I search 11 films that contain lanthanum for a density of states near the Fermi level of 0.500 states/eV per atom ± 0.030 states/eV per atom, calculating one candidate after another with PBEsol in the unnamed code. Known mean nearest-neighbour distances from earlier calculations, one per candidate:

| candidate | crystal structure | film | mean nearest-neighbour distance (Å) |
|---|---|---|---|
| LaSi(010) | Pnma | 5.9 Å | 2.753 |
| LaRhSi(001) | P2_13 | 9.5 Å | 2.485 |
| La2Lu3Sc(11-20) | – | 11 Å, Sc at the surface | 3.338 |
| LaNi2P2(100) | I4/mmm | 7.9 Å | 2.338 |
| LaNiBP(100) | P4/nmm | 12.1 Å | 2.157 |
| Ba3LaAs2(100) | Immm | 7.0 Å | 3.161 |
| LiLaFe2Si2(100) | – | 8 Å, Li at the surface | 2.358 |
| LaTiO3(100) | Pnma | 5.6 Å | 2.001 |
| La2GaIn(110) | P4/mmm | 10.7 Å | 3.221 |
| LaC2(001) | I4/mmm | 19.6 Å | 1.717 |
| LaInCu2(110) | – | 7 Å, In at the surface | 2.776 |

I rely on a trend from earlier results for films that contain lanthanum: those whose mean nearest-neighbour distance is larger mostly have a density of states near the Fermi level that is higher. First, LaRhSi(001): 0.756 states/eV per atom. Above the target, so the next candidate should have a smaller mean nearest-neighbour distance. LaNiBP(100), at 2.157 Å, gives 0.384 states/eV per atom. From a straight line through the two latest results, the target lies near a mean nearest-neighbour distance of 2.259 Å. LaNi2P2(100), with 2.338 Å, is closest and gives 0.679 states/eV per atom. Outcome: no match. By my results and the rule guiding the search, the wanted mean nearest-neighbour distance lies between 2.157 Å and 2.338 Å. None of the candidates I have not yet tried falls inside those bounds. The closest was LaNiBP(100), at 0.384 states/eV per atom.